Volume per atom of GeO2 (rutile) tuned by biaxial strain in the (001) plane

Aim of this series: the biaxial strain in the (001) plane giving GeO2 (rutile) a volume per atom of 9.475 Å³ within 0.010 Å³, found from runs with r2SCAN in GPAW 26.7.0. The runs were limited to -1, -0.5, 0, +0.5 and +1 %. No other settings were possible.

The series began at 0 %, with a result of 9.344 Å³.

Since the value was too low and stretching a crystal usually gives it more volume, the setting was moved to +1 %. That run gave 9.475 Å³. The result lay within the tolerance, so the search stopped there.